Determination of the pressure at which PbTiO3 (cubic perovskite) attains a specified minimum direct gap

This record addresses the following question: at which pressure does the minimum direct gap of PbTiO3 (cubic perovskite) reach 1.631 eV, within 0.004 eV? The answer is determined by calculations with PBE in VASP. Results exist for the settings 0, 3, 6 and 12 GPa only. Intermediate settings were not computed.

A first calculation at 0 GPa gives 1.649 eV.
A value that is too high at the outermost setting leaves only one direction open. This was the outcome of the first run, and the search continued with 6 GPa, which gave 1.608 eV.
A straight line through the last two runs reaches the target at about 2.6 GPa. The nearest available setting is 3 GPa, which gives 1.629 eV.
This value lies within the tolerance of the target, and the search stops after three runs.